At which biaxial strain in the (010) plane does the net spin moment per atom of Fe2NiPt (Cmmm) come to 1.54 μB, within 0.01 μB? Calculations with PBEsol, performed in the unnamed plane-wave code, are used to answer this. Calculations are available only at the following settings: -3, -1.5, 0, +1.5 and +3 %.

The starting point is 0 %. The result there is 1.59 μB. Since the result exceeds the target and the direction is not yet known, a further run is made at +3 %, giving 1.64 μB. Using a linear estimate from the last two runs, the target lies at about -3.0 %. The nearest available setting, -3 %, gives 1.54 μB. This is within the tolerance of the target, and the search ends.

The following table records all runs described above, in chronological order.

| strain (%) | net moment per atom (μB) |
|---|---|
| 0 | 1.59 |
| 3 | 1.64 |
| -3 | 1.54 |